This memo sets out a search for the biaxial strain in the (001) plane giving Ge3Sn5O8 (P4mm) a band gap of 0.41 eV within 0.01 eV, using r2SCAN calculations in VASP. Before these calculations, all structures had been relaxed using r2SCAN+rVV10. The settings that can be calculated are -0.75, 0, +0.75 and +1.5 %. Values in between cannot be run.

We began at 0 %, which gives 0.32 eV. That is too low. To establish the direction, a second run at +1.5 % was made, giving 0.50 eV. A straight line through the last two runs suggests +0.75 %. The nearest setting that can be used is +0.75 %, giving 0.41 eV. That lies within tolerance, and no further runs are needed.